### Which of the crystals that contain phosphorus has the required density

Among 11 crystals that contain phosphorus, we seek one whose density is 6.30 g/cm³, to within 0.20 g/cm³. Each candidate is calculated in turn with PBEsol, using VASP.

Each candidate's mean atomic mass is known already, and the table below lists it.

| candidate | mean atomic mass (u) |
|---|---|
| Al3GaIn2As3P3 (Cm) | 58 |
| LaCdPO (R-3m) | 75 |
| CdSnBiP (R3m) | 118 |
| LiAlPBr (P6_3mc) | 36 |
| AlGa2InSb3P (Pm) | 85 |
| Ga3InAsP3 (Cm) | 61 |
| ZnGeAsP (I2_12_12_1) | 61 |
| Al7As3P4 (R3m) | 38 |
| NbPO4 (Pna2_1) | 31 |
| ZrP2S6 (Fdd2) | 38 |
| CsRe2P2 (I4/mmm) | 113 |

Among crystals that contain phosphorus, a higher mean atomic mass has mostly gone together with a higher density in earlier results. We use this tendency to choose among the candidates.

The search starts at NbPO4, whose calculated density is 4.00 g/cm³.

The value lies below the target, which points to a crystal with a higher mean atomic mass. For LaCdPO, with 75 u, the result is 6.27 g/cm³.

The value is within the tolerance of the target, and this crystal is the one sought.